The strain along [010] under uniaxial stress at which the mean nearest-neighbour distance of Ta3WMo2 (Amm2) comes to 2.7332 Å, within 0.0010 Å, is sought. Calculations were performed with r2SCAN in the unnamed code. No settings other than -2.25, -1.5, -0.75 and 0 % were considered in the calculations.

At 0 %, the first run yields 2.7247 Å. A value that was too low was obtained in the first run, which used one of the two extreme settings. The remaining candidates all lay on one side, and −0.75 % was taken next. The result was 2.7329 Å. This value lies within the tolerance, so the search was concluded after two runs.